The aim here is to find which of 11 crystals of four elements has a formation energy of −0.9335 eV/atom within 0.1000 eV/atom, calculating the formation energy with PBEsol in VASP for one candidate at a time.

Earlier calculations give the mean nearest-neighbour distance of every candidate, and these values are collected in the following table.

| candidate | structure | mean nearest-neighbour distance (Å) |
|---|---|---|
| LaTa2AgO7 | I-4m2 | 2.0329 |
| CsRbPb2I6 | Pmn2_1 | 3.2859 |
| TiVMnNi | P4mm | 2.4859 |
| KLaHfO4 | P4/nmm | 2.1592 |
| KMgScN2 | P-4m2 | 2.2952 |
| ZrSn2PbO8 | Cmm2 | 2.0832 |
| Pb6TeSe2S3 | P2/m | 3.0124 |
| AlFeBi2O6 | R-3 | 2.0166 |
| Nb3Pt4WSi4 | Pm | 2.4500 |
| Ga2In3As3P2 | Imm2 | 2.4650 |
| V4AlPd2Bi | Cm | 2.4918 |

Since earlier results for crystals of four elements mostly pair a larger mean nearest-neighbour distance with a higher formation energy, candidates were chosen with this in mind. V4AlPd2Bi is taken first, and its formation energy comes to −0.0356 eV/atom. To bring the value down, the search moves to a smaller mean nearest-neighbour distance and takes ZrSn2PbO8 (2.0832 Å), which gives −1.9679 eV/atom. From a straight line through the last two results, the target should lie at a mean nearest-neighbour distance of about 2.3019 Å. Among the remaining crystals, KMgScN2, at 2.2952 Å, is closest and gives −0.8869 eV/atom. This is the crystal the search was looking for, so no further candidates were examined.